The aim was a median optical transition energy of 5.91 eV for MgSe (zinc blende), to within 0.01 eV, by adjusting the biaxial strain in the (001) plane. The calculations used PBEsol in Elk. Structural relaxation was carried out separately, with HSE06, prior to these calculations. The available settings are limited to -3, -1.5, 0, +1.5 and +3 %, so the answer has to be taken from among these.

At −3 %, the calculation gives 5.94 eV. Since the starting point was an extreme setting and the result was too high, the search can only move in one direction. The next candidate is 0 %, and it yields 5.86 eV. Linearly, the target would be reached at about −1.9 %. The nearest setting available is −1.5 %, and it yields 5.90 eV. That is close enough to the target of 5.91 eV, and the search concludes after three runs.